## Finding a crystal with a set density of states near the Fermi level among films with (110) faces that contain titanium

Here the question was which of 12 films with (110) faces that contain titanium reaches a density of states near the Fermi level of 1.41 states/eV per atom, to within 0.04 states/eV per atom. The candidates were done one after another with r2SCAN in the unnamed plane-wave code.

From earlier calculations, the mean nearest-neighbour distance of each candidate is already known:

```
candidate       crystal structure    film  mean nearest-neighbour distance (Å)
TiN(110)                rock salt  13.4 Å                                2.059
Ti2AlGa(110)                 Pmmm   6.9 Å                                2.752
TiVGe4(110)                  F222   4.2 Å                                2.566
MgTi(110)               CsCl type  11.8 Å                                2.859
TiTaC2(110)                P4/mmm   6.6 Å                                2.142
Ti(110)                       fcc  17.2 Å                                2.840
ZrTiSi4(110)                 F222   8.6 Å                                2.517
TiAl(110)                  P4/mmm  12.0 Å                                2.788
TiVC2(110)                 P4/mmm   8.4 Å                                2.050
TiTaNb2C4(110)               P4mm  11.1 Å                                2.141
Hf2TiC3(110)               I4/mmm  11.3 Å                                2.202
HfTi2CN2(110)              I4/mmm   4.4 Å                                2.089
```

Among films with (110) faces that contain titanium, a larger mean nearest-neighbour distance has mostly gone with a higher density of states near the Fermi level in earlier results. I used that to guide the choice.

The first candidate is Hf2TiC3(110), and its density of states near the Fermi level comes out at 0.13 states/eV per atom. The value is too low. Going to a larger mean nearest-neighbour distance leads to MgTi(110) at 2.859 Å, which gives 1.38 states/eV per atom. That is close enough to 1.41 states/eV per atom, so the search stops with this crystal.